The question is which of 11 indium-doped crystals has a substitution energy of 4.965 eV, to within 0.200 eV. The substitution energy is calculated for one candidate at a time with PET-OMAD-S+D3(BJ) in UPET.

For each candidate, the change in volume per atom from previous calculations is listed below.

```
candidate  crystal structure                                                               defect  change in volume (%)
AlP              zinc blende                                           In-doped, cell of 32 atoms                  1.27
Mg5ZnO6                 C2/m                                           In-doped, cell of 24 atoms                  4.73
Sc2CdO4                  R3m                                           In-doped, cell of 28 atoms                 −0.28
TiO2                P4_2/mnm  In-doped, +1.2% biaxial strain in the (001) plane, cell of 24 atoms                  1.99
GaAgTe2                I-42d                                           In-doped, cell of 32 atoms                  1.26
ZnCu2GeS4              I-42m                                           In-doped, cell of 40 atoms                  1.24
Ge5Sn3                  P3m1                                           In-doped, cell of 32 atoms                 −0.14
SiC                   P6_3mc                                           In-doped, cell of 48 atoms                  2.07
ZnCd3Se4               P-43m                                           In-doped, cell of 32 atoms                  2.04
Al2GaN3                 P3m1                                           In-doped, cell of 48 atoms                  1.46
Hg2TeSe                  R3m                                           In-doped, cell of 28 atoms                  0.35
```

For indium-doped crystals, earlier data show a higher substitution energy mostly accompanying a larger change in volume per atom. That trend informs which candidate comes next.

First up is In-doped ZnCu2GeS4, which gives −0.195 eV. The value falls short, so we pick In-doped SiC, with a larger change in volume per atom of 2.07 %. Result: 4.338 eV. Too low. Moving to a larger change in volume per atom, we try In-doped Mg5ZnO6 (4.73 %), which gives 5.053 eV. This is the crystal we were looking for, so the search stops here.